The aim was to find the share of Sn replaced by Ge at which the band gap of Sn3N4 (P6_3/m) came to 1.2 eV, within 0.1 eV. The runs used RPBE in GPAW. All crystal structures had been relaxed beforehand using PBEsol. Only a fixed set of settings was available for the simulations: 0, 33.3, 66.7, 83.3 and 100 %.

A first calculation at 0 % yielded 0.2 eV. The first run had used the setting at one end of the range, and its value came out too low. That left only settings on one side, so the next run used 33.3 %, which gave 0.6 eV. Drawing a straight line through the two latest results suggested about 83 %. The nearest setting, 83.3 %, gave 1.7 eV. A straight line through the last two runs reached the target at about 61 %. The nearest available setting was 66.7 %, which gave 1.2 eV. That was close enough to 1.2 eV, and the search ended after four runs.